Status of the search among films that contain aluminium for a wanted work function

The question is which of 11 films that contain aluminium has a work function of 4.815 eV, within 0.030 eV. I answer it by calculating the candidates one after another with PBEsol in GPAW. The table below gives the mean nearest-neighbour distance of each candidate, as known from earlier calculations.

| candidate | crystal structure | film | mean nearest-neighbour distance (Å) |
|---|---|---|---|
| Al2Ga(100) | C2/m | 21.0 Å | 2.828 |
| AlWAs(110) | I4mm | 9.3 Å | 2.591 |
| Lu2Al2SiGe(100) | Imm2 | 7.9 Å | 2.590 |
| AlPd(110) | CsCl type | 10.8 Å | 2.584 |
| AlIr(110) | CsCl type | 10.6 Å | 2.544 |
| AlCo2Ir(010) | Immm | 6.1 Å | 2.431 |
| Al2Cd(001) | – | 8 Å, Al at the surface | 2.972 |
| Ti3Al2(11-20) | – | 7 Å, Al at the surface | 2.762 |
| Al2Cu3Sn(11-20) | – | 8 Å, Sn at the surface | 2.486 |
| AlFe(110) | CsCl type | 10.1 Å | 2.455 |
| Mn2AlW(110) | Heusler | 4.1 Å | 2.444 |

For films that contain aluminium, the work function is mostly smaller where the mean nearest-neighbour distance is larger, according to earlier results. This guided my choice.

Starting with AlIr(110), I get 5.081 eV for the work function. The value is above the target. I therefore chose AlWAs(110), with its larger mean nearest-neighbour distance of 2.591 Å, and got 4.221 eV. Drawing a straight line through the two latest results suggests a mean nearest-neighbour distance of roughly 2.559 Å. The closest remaining crystal is AlPd(110), at 2.584 Å, which yields 4.809 eV. I therefore ended the search here, since this is the crystal I set out to find.